**Crystals that contain zinc: screening by bulk modulus**

Which of these 15 crystals that contain zinc reaches a bulk modulus of 145.26 GPa within 4.00 GPa? Running them in turn with SevenNet-0 in SevenNet. Known from earlier runs: the mean nearest-neighbour distance of each candidate. See the table.

| candidate | structure | mean nearest-neighbour distance (Å) |
|---|---|---|
| ZnIn4SnN6 | Cm | 2.11 |
| TiZn2Co | P4/mmm | 2.54 |
| Mg2Zn3Se2S3 | R3m | 2.41 |
| ZnCd2TeS2 | Imm2 | 2.54 |
| CaZnCd2O4 | Pm | 2.12 |
| ZnCu2PbS4 | I-42m | 2.36 |
| Mg2Zn3Cd2O7 | R3m | 2.02 |
| MgZnS2 | P4/mmm | 2.58 |
| YZn | CsCl type | 3.10 |
| ZnCd2HgS4 | P1 | 2.47 |
| MgZn5Te6 | R3 | 2.69 |
| ZnAl2S4 | spinel | 2.38 |
| Zn2TeSe | P3m1 | 2.54 |
| ZnInNiSb | P3m1 | 2.59 |
| TiMnZnO4 | Imma | 2.01 |

For crystals that contain zinc, a larger mean nearest-neighbour distance mostly goes with a lower bulk modulus. That is from earlier results. We use it to pick the next candidate.

1. Run 1 is Zn2TeSe. Its bulk modulus comes out at 45.92 GPa.
2. This is below the target, so a crystal with a smaller mean nearest-neighbour distance is next: Mg2Zn3Cd2O7, with 2.02 Å. It gives 110.28 GPa.
3. Under target, so smaller mean nearest-neighbour distance next. Candidate TiMnZnO4, mean nearest-neighbour distance 2.01 Å. Result: 143.37 GPa.

So this crystal meets the target of 145.26 GPa. Search finished after three runs.